I sought, among 13 crystals that contain sulfur, a crystal with an effective hole mass of 0.6 mₑ within 0.1 mₑ. The effective hole mass was computed with PBE+D3(BJ) in CP2K 2026.2, one candidate at a time.

I begin with the band gap of the candidates, known from earlier calculations and given in the table below.

```
candidate   structure  band gap (eV)
ZnCd2HgS4        P3m1           0.64
Bi4S4ICl3          Pm           1.45
Ga2SeS         P6_3mc           1.16
BiSBr            Pnma           1.79
Bi2S2ICl       Pmn2_1           1.64
BiSbTe2S          R3m           0.34
GeSnS4         I4_1/a           0.84
La4Te3S3          R3m           0.84
Ge2Se3S            Cm           0.74
Cd6Te3Se2S         Cm           0.48
Ca6SeSO4        P-3m1           1.19
Lu4MgHgS8       F-43m           0.82
Cd6Te4SeS          P3           0.39
```

In earlier results for crystals that contain sulfur, the band gap and the effective hole mass have mostly risen together, a larger band gap going with a larger effective hole mass. I follow this trend in picking the next candidate.

For Cd6Te4SeS, the first candidate, I obtain 0.2 mₑ. The result is below the target. Moving to a larger band gap, I took Lu4MgHgS8, at 0.82 eV, which gives 0.4 mₑ. A straight line through the last two results puts the target at a band gap of about 1.25 eV. Of the remaining candidates, Ca6SeSO4 comes nearest, at 1.19 eV, and it gives 0.6 mₑ. I stop here, since this crystal meets the target of 0.6 mₑ.